This section determines, by calculation with PBEsol in SIESTA, the biaxial strain in the (001) plane that gives TaVF (Cm) a volume per atom of 13.36 Å³ to within 0.03 Å³. At settings other than 0, +1, +2 and +3 %, no runs could be done.

The first run, at +3 %, gives 13.88 Å³. It is known that stretching a crystal usually gives it more volume. With the current value too high, the search therefore moves to +2 %, where the result is 13.70 Å³. A straight line fitted through the two latest points meets the target near +0.1 %. The closest setting available, 0 %, yields 13.35 Å³. With this value the tolerance is met, and the search is complete.